Target: a substitution energy of 1.01 eV, within 0.03 eV. Candidates: 9 lead-doped crystals that contain arsenic. Method: PET-MAD-S 1.6+D3(BJ) in UPET 0.3.1, one crystal per run. For each candidate we already have the distance to the site's neighbours from previous calculations, as listed here:

```
candidate     crystal structure                      defect  mean distance to neighbours (Å)
Ga3InAs4                  P-43m  Pb-doped, cell of 32 atoms                            2.657
Ga5SbAs4                    R3m  Pb-doped, cell of 30 atoms                            2.691
GaInBiAs                    R3m  Pb-doped, cell of 28 atoms                            2.839
GaAs                zinc blende  Pb-doped, cell of 32 atoms                            2.663
AlGaIn2As2P2                 Cm  Pb-doped, cell of 32 atoms                            2.632
Ga3AgAs2Se2               P-4m2  Pb-doped, cell of 32 atoms                            2.757
Al3GaSb3As                  R3m  Pb-doped, cell of 32 atoms                            2.849
GaIn4Sb3As2                  Cm  Pb-doped, cell of 30 atoms                            2.848
As2Te3                     C2/m  Pb-doped, cell of 30 atoms                            3.113
```

For lead-doped crystals that contain arsenic, previous results indicate that the substitution energy mostly falls as the distance to the site's neighbours rises: a larger distance to the site's neighbours tends to mean a lower substitution energy. The choice of candidate follows this trend.

We start with Pb-doped GaIn4Sb3As2. It gives 0.91 eV.

That is below the target, so the next candidate should have a smaller distance to the site's neighbours: Pb-doped GaInBiAs, whose distance to the site's neighbours is 2.839 Å. It gives 1.02 eV.

That meets the requirement, and this crystal is the one the search was after. The search took two runs.